Which of 14 crystals of space group C2 has a density of 6.80 g/cm³, within 0.30 g/cm³? The density is calculated for one candidate at a time, with r2SCAN in VASP. For all candidates, the mean atomic mass is known beforehand. The values are listed below.

| candidate | mean atomic mass (u) |
|---|---|
| Ti2WMoSi4Ge4 | 65 |
| Nb6As5P | 80 |
| Si3SnO8 | 28 |
| Y3Sc3Ta2O14 | 45 |
| Ta4RuOs3 | 174 |
| ZrHf5S2 | 131 |
| MgGe3O7 | 32 |
| ZnHgPbS3 | 95 |
| Hf3Si3P8 | 62 |
| Ti2AlSi2Ge | 42 |
| ZrWSi2Ge2 | 79 |
| ZrHfSe2S2 | 82 |
| Sc2In2As3F3 | 60 |
| ZnAlInTe2S2 | 75 |

Earlier results for crystals of space group C2 show that those with a higher mean atomic mass mostly have a higher density. This was used to guide the choice of candidates.

1. For the first candidate, ZrHfSe2S2, a value of 4.21 g/cm³ is found.
2. A crystal with a higher mean atomic mass is required, as the last value is too low. ZnHgPbS3, whose mean atomic mass is 95 u, yields 6.78 g/cm³.

The target 6.80 g/cm³ is thereby met, so this crystal was taken as the one looked for.